The aim is to find the strain along [001] under uniaxial stress at which TiN (rock salt) has a density of 5.550 g/cm³ (within 0.004 g/cm³), using GFN1-xTB calculations carried out with tblite 0.8.0. At -2, -1, 0, +1 and +2 %, and at no other setting, runs could be performed.

At 0 %, the initial value is 5.592 g/cm³.

The value obtained so far is too high. Since stretching a crystal usually lowers its density, the next run uses +2 %, which gives 5.548 g/cm³.

That is close enough to 5.550 g/cm³, and the search concludes after two runs.

By interpolation, the setting that gives exactly 5.550 g/cm³ is close to +1.91 %.